This entry determines, by MACE-MPA-0 calculations in MACE, the biaxial strain in the (11-20) plane at which Ti2Co2NiSi4 (P3m1) attains an in-plane stress of 1.671 GPa within 0.300 GPa. For this question I am restricted to runs at -1.5, -0.75, +0.75 and +1.5 %.

I start at +1.5 % and obtain 2.934 GPa. The value so far is too high. Since more stretching needs more tensile stress, I move to -0.75 %, which gives -1.753 GPa. A linear estimate from the last two runs puts the target near +0.89 %. I run at +0.75 %, the closest available setting, and get 1.556 GPa. This is within the tolerance, so I stop here.